Among 9 crystals of two elements, a crystal is sought whose band gap equals 0.79 eV to within 0.08 eV. Candidates are calculated one after the other with WC in FLEUR. The calculations were performed on structures relaxed beforehand with PBE+D3(BJ).

Prior to the search, the mean atomic mass of each candidate is known. These values are given below.

| candidate | structure | mean atomic mass (u) |
|---|---|---|
| CdI2 | P6_3mc | 122 |
| Sb2Te3 | R-3m | 125 |
| CdS | wurtzite | 72 |
| HfSe2 | CdI2 type | 112 |
| InSe | R3m | 97 |
| TaSe2 | P6_3/mmc | 113 |
| Cu3Bi2 | P-3m1 | 122 |
| PbO | Pbcm | 112 |
| CdCl2 | P6_3mc | 61 |

Among crystals of two elements, a higher mean atomic mass has mostly gone with a smaller band gap in earlier results, and the search makes use of this.

The first crystal calculated is TaSe2, with the result 0.00 eV. With the value too low, InSe is chosen next for its lower mean atomic mass of 97 u. Its result is 0.18 eV. This is too low, so a crystal with a lower mean atomic mass is taken next: CdS, whose mean atomic mass is 72 u. It gives 1.04 eV. After three runs, no crystal satisfying the criterion has been found. The results obtained and the rule that directed the search indicate a mean atomic mass in the range from 72 u to 97 u for the wanted crystal. No candidate that has not yet been tried lies in this range. The nearest value recorded is 1.04 eV, for CdS.